Which number of layers gives the wanted band gap for MoSe2 (R3m)

The task is to find the number of layers at which the band gap of MoSe2 (R3m) reaches 0.737 eV, within 0.030 eV. Calculations with LDA+SOC in GPAW 26.7.0 answer it. The geometries were not relaxed in these runs. They had been relaxed with PBE+D3(BJ) before. The search is limited to 1, 2, 3 and 4 layers. Runs cannot be made at any other setting.

The opening run uses 1 layer. It yields 1.429 eV.

No setting lies past the one used first. That first value was too high. The search can therefore move in one direction only. It moves to 3 layers, which gives 0.845 eV.

The target is still ahead in the same direction. The next setting is 4 layers. It yields 0.744 eV.

That is close enough to 0.737 eV. No further runs are needed.